We want to find, among 12 crystals of space group I4mm that contain germanium, one with an elastic constant C11 of 365.70 GPa, give or take 4.00 GPa. Candidates are calculated one after another with SevenNet-l3i5 in SevenNet 0.13.0. The formation energy of each candidate is already known from earlier calculations and is listed below.

| candidate | formation energy (eV/atom) |
|---|---|
| NiWGe | 0.087 |
| MoSiGe | −0.301 |
| TiWGe | −0.332 |
| WSiGe | −0.147 |
| CeNi2SiGe | −0.746 |
| TaWGe | −0.105 |
| TaNb3Ge4Sn2Sb2 | −0.254 |
| TaNb3Zn2Ge4Sb2 | −0.111 |
| TaNb3In2Ge4Sb2 | −0.162 |
| YCu2SiGe | −0.565 |
| TaNb3Ge4Sb2As2 | −0.346 |
| VWGe | −0.120 |

Earlier results for crystals of space group I4mm that contain germanium show that those with a higher formation energy mostly have a higher elastic constant C11, which guides the choice. The first candidate is TaWGe, and its elastic constant C11 comes out as 280.81 GPa. The result is too low. Choosing a higher formation energy, we take NiWGe, whose formation energy is 0.087 eV/atom, and get 364.58 GPa. This is the crystal in question, found after two runs.